# Searching among crystals of two elements for a wanted density

Among 8 crystals of two elements, we look for one with a density of 8.2 g/cm³, to within 0.3 g/cm³. Calculations use PET-MAD-S 1.6 in UPET, one candidate per run.

Below, each candidate appears with its mean atomic mass, which is already known.

| candidate | mean atomic mass (u) |
|---|---|
| ZrIn3 (Cu3Au type) | 108.92 |
| Si7Ge9 (Cm) | 53.14 |
| GeSn (Pmma) | 95.67 |
| WO3 (P6/mmm) | 57.96 |
| HfOs2 (P6_3/mmc) | 186.32 |
| Ni3O4 (Fd-3m) | 34.30 |
| PdBi (CsCl type) | 157.70 |
| GeO2 (Pbca) | 34.88 |

We choose candidates with one rule in mind: in earlier results for crystals of two elements, those with a higher mean atomic mass mostly had a higher density.

We start with HfOs2. Its density comes out as 18.8 g/cm³.

The value is above the target. A lower mean atomic mass is therefore sought, and WO3 (57.96 u) is calculated next, giving 6.5 g/cm³.

The result is below the target, which points to a crystal with a higher mean atomic mass. For GeSn, with a mean atomic mass of 95.67 u, the value obtained is 5.5 g/cm³.

Contrary to the rule of thumb, GeSn takes us further from the target. The mean atomic mass is clearly not the only factor, and we continue. Because the result is too low, ZrIn3 is calculated next. Its mean atomic mass of 108.92 u is higher, and it yields 8.1 g/cm³.

That matches the target within the tolerance. This crystal is the one we were looking for.